One at a time, 11 crystals that contain oxygen are calculated with LDA in GPAW until one gives a density of states near the Fermi level of 0.47 states/eV per atom within 0.04 states/eV per atom. Earlier calculations give the volume per atom of each candidate, as listed below.

```
candidate                  volume per atom (Å³)
Sr2CuO3 (Immm)                             13.8
V2CO (R-3m)                                 8.8
NbO2 (fluorite)                             9.7
VCoO4 (Cmmm)                                8.8
CuPbO2 (P4/mmm)                            13.0
SrNbSO2 (P4/mmm)                           15.5
KLaNb2O6 (I-42m)                           12.4
CuO (wurtzite)                             10.6
CaCuO2 (P4/mmm)                            11.1
BaMoO3 (cubic perovskite)                  12.6
VO2 (fluorite)                              8.4
```

Within crystals that contain oxygen, previous results link a larger volume per atom mostly to a lower density of states near the Fermi level. The next candidate is chosen with this in mind. For SrNbSO2, the first candidate, the calculated density of states near the Fermi level is 0.25 states/eV per atom. A smaller volume per atom is needed, and Sr2CuO3 (13.8 Å³) is calculated next, returning 0.11 states/eV per atom. For Sr2CuO3, the value departs from the target despite the guidance from volume per atom. Other factors evidently matter, and the search goes on. Next is CaCuO2, whose volume per atom of 11.1 Å³ is smaller. Its result is 0.17 states/eV per atom. Since the value is too low, V2CO is tried next, having a smaller volume per atom of 8.8 Å³. It yields 0.51 states/eV per atom. With this, the crystal sought is found after four runs.